Which of 10 crystals that contain germanium has a maximum zone-centre phonon frequency without LO shift of 485.0 cm⁻¹, within 10.0 cm⁻¹? To find out, the maximum zone-centre phonon frequency without LO shift is calculated with r2SCAN in GPAW, one candidate at a time.

The table below gathers the mean nearest-neighbour distance of each candidate, taken from earlier calculations.

```
candidate           mean nearest-neighbour distance (Å)
Si2GeSn (Pmm2)                                   2.4563
SiGe (Pmma)                                      2.3901
Si5Ge (P-3m1)                                    2.3692
ZnCu2GeSe4 (I-42m)                               2.4089
ZnCo2Ge (Heusler)                                2.4629
Ge3Pb (P-4m2)                                    2.5582
SiGe3 (C2/m)                                     2.4003
Si2Ge3Sn (Imm2)                                  2.4365
ZnGeCS (Pmm2)                                    2.0675
SiGe (P-3m1)                                     2.4009
```

Earlier results for crystals that contain germanium offer a useful guide: among them, a larger mean nearest-neighbour distance mostly goes with a lower maximum zone-centre phonon frequency without LO shift. That pattern shapes the choice of which candidate to try.

The search starts with ZnGeCS, which gives 724.1 cm⁻¹. The value lies above the target. A larger mean nearest-neighbour distance is needed, and Si5Ge, with 2.3692 Å, gives 515.0 cm⁻¹. Following a straight line through the last two points leads to a mean nearest-neighbour distance of about 2.4125 Å. The best match left is ZnCu2GeSe4, with 2.4089 Å, and the calculation returns 267.6 cm⁻¹. A linear estimate places the target at a mean nearest-neighbour distance of around 2.3740 Å, so the next candidate is SiGe (Pmma), whose mean nearest-neighbour distance is 2.3901 Å. It gives 486.3 cm⁻¹. That is within the tolerance, so this crystal is the one the search was looking for, found after four runs.